Screening films that contain antimony by surface energy

Which of these 12 films that contain antimony reaches a surface energy of 1.4 J/m², to within 0.1 J/m²? To find out, we run PBE calculations in Quantum ESPRESSO 7.5, one crystal after another. The table below lists the mean nearest-neighbour distance of each candidate, taken from earlier calculations.

```
candidate         crystal structure    film  mean nearest-neighbour distance (Å)
MnCoSb(110)            half-Heusler   8.2 Å                               2.4509
TiGaSb(100)                    Fdd2   4.0 Å                               2.6350
Sr4Sb2O(100)                 I4/mmm  10.0 Å                               2.8585
Nb5Sb4(001)                    I4/m   7.1 Å                               2.7722
In3Sb2P(11-20)                 P3m1   6.8 Å                               2.7189
AlInSbAs(11-20)                 R3m   6.6 Å                               2.5700
Ti4InSbC2(11-20)              P-6m2   4.8 Å                               2.2548
AlGaSbAs(11-20)                P3m1   8.4 Å                               2.5324
LaSb(001)                 rock salt  13.1 Å                               3.2314
BaHfBiSb(11-20)                 R3m   4.4 Å                               3.0113
Na3Li3Sb2(11-20)               P3m1  12.7 Å                               2.9138
Sn5Sb(010)                       Cm   9.1 Å                               3.0281
```

The search draws on a trend seen in earlier results for films that contain antimony: a larger mean nearest-neighbour distance mostly comes with a lower surface energy.

1. We start with Sr4Sb2O(100), which gives 0.7 J/m².
2. Below target. Going to a smaller mean nearest-neighbour distance, we calculate AlGaSbAs(11-20) (2.5324 Å) and get 0.4 J/m².
3. For AlGaSbAs(11-20), the value went the wrong way despite the rule of thumb. The mean nearest-neighbour distance does not tell the whole story. Since we fell short, the next choice is Ti4InSbC2(11-20), with a smaller mean nearest-neighbour distance of 2.2548 Å. Its result is 1.9 J/m².
4. A straight line through the last two results puts the target at a mean nearest-neighbour distance of about 2.3473 Å. Of the candidates left, MnCoSb(110) comes nearest with 2.4509 Å, and it gives 1.4 J/m².

The result lies within the tolerance, which makes this crystal the answer.